## Finding the pressure that gives V2FeAu (P4/mmm) a chosen mean nearest-neighbour distance

Which pressure gives V2FeAu (P4/mmm) a mean nearest-neighbour distance of 2.4140 Å, within 0.0030 Å? To find out, we calculate the mean nearest-neighbour distance with PET-OMat-S in UPET at several settings. The choice is restricted to 0, 4, 8, 12 and 16 GPa, since these are the only settings at which a run can be made.

The search opens with a run at 0 GPa, which gives 2.4587 Å. So far the value is too high. Physics gives a clear hint here: pressure usually brings the atoms closer together. Following that hint, we move to 8 GPa and obtain 2.4287 Å. A linear estimate from the last two runs puts the target near 11.9 GPa. The nearest setting we can use is 12 GPa, and it gives 2.4135 Å. This is within the tolerance, and the search ends here after three runs.